A survey of crystals of three elements for a chosen effective hole mass

We seek, among 13 crystals of three elements, a crystal whose effective hole mass equals 0.673 mₑ to within 0.090 mₑ, calculating the effective hole mass of each candidate in turn with CP2K 2026.2 using PBE+D4. As a starting point, the band gap of every candidate is available from earlier calculations, and these values are given in the following table.

| candidate | structure | band gap (eV) |
|---|---|---|
| Al3SbAs2 | I-4m2 | 1.199 |
| In2SeS | P-6m2 | 0.370 |
| Al4GaSb5 | Imm2 | 0.973 |
| LuPO4 | P6_222 | 5.474 |
| NaLiC2 | Imm2 | 3.689 |
| Cd5Se2S3 | R3m | 0.640 |
| SbPO4 | P2_1/m | 3.737 |
| Cd4Se3S | P-43m | 0.639 |
| GaInSe2 | P6_3mc | 0.367 |
| CsRbH2 | P4/mmm | 2.112 |
| NaIO3 | P2_13 | 3.173 |
| Al3SbAs2 | Cm | 0.775 |
| MgZn2S3 | I-4m2 | 2.400 |

Since earlier results for crystals of three elements show that those with a larger band gap mostly have a larger effective hole mass, the band gap of each candidate offered a guide to where its effective hole mass would lie.

SbPO4 is taken as the first candidate and yields 0.812 mₑ. Because the last value is too high, NaIO3 is chosen next for its smaller band gap of 3.173 eV, yielding 2.386 mₑ. With NaIO3 the search moves away from the target, which indicates that the band gap alone does not decide the outcome. As the result exceeds the target, the search turns to a crystal with a smaller band gap, namely Cd5Se2S3 (0.640 eV), and obtains 0.272 mₑ. A straight line through the last two results puts the target at a band gap of about 1.120 eV. Of the remaining candidates, Al3SbAs2 (I-4m2) comes nearest with 1.199 eV, and it gives 0.212 mₑ. The result for Al3SbAs2 (I-4m2) has moved away from the target, contrary to the rule of thumb, so the band gap is evidently not all that matters. As the result falls short of the target, the search turns to a crystal with a larger band gap, namely CsRbH2 (2.112 eV), and obtains 0.698 mₑ. This value matches the target of 0.673 mₑ within the tolerance, so this crystal is the one sought.